Among 12 crystals that contain chromium, a crystal with a maximum zone-centre phonon frequency without LO shift of 634.8 cm⁻¹ (tolerance 20.0 cm⁻¹) is sought. Candidates are calculated one after the other with PET-OMat-S using UPET.

Values of the volume per atom are available for all candidates from earlier calculations. They are set out in the following table.

| candidate | volume per atom (Å³) |
|---|---|
| HfCrC (P3m1) | 13.0 |
| Ti3Cr3Al2C4 (P3m1) | 11.5 |
| TaCrAl10 (P312) | 15.6 |
| KYCr2O6 (P4/mmm) | 11.3 |
| NaCrMoS4 (P2/m) | 20.3 |
| La2CrFeO6 (Fm-3m) | 12.2 |
| HfTi2CrN4 (P2/m) | 10.0 |
| CrMoSe6 (Fm-3m) | 28.8 |
| CrRuCN (P-6m2) | 9.1 |
| CrSn2 (P6_222) | 20.3 |
| CrNi5 (Cmmm) | 10.9 |
| TiCrSe2 (P-3m1) | 17.9 |

Earlier results for crystals that contain chromium show that a larger volume per atom mostly goes with a lower maximum zone-centre phonon frequency without LO shift. This is used to guide the choice of candidates.

The first candidate is HfCrC, and its maximum zone-centre phonon frequency without LO shift comes out as 590.1 cm⁻¹.

The value falls short of the target. Next, Ti3Cr3Al2C4 is chosen for its smaller volume per atom (11.5 Å³), and 660.3 cm⁻¹ is obtained.

A straight line through the last two results puts the target at a volume per atom of about 12.0 Å³. Of the remaining candidates, La2CrFeO6 comes nearest (12.2 Å³) and gives 633.6 cm⁻¹.

This crystal is accordingly taken as the one that was looked for, and no further crystals are examined.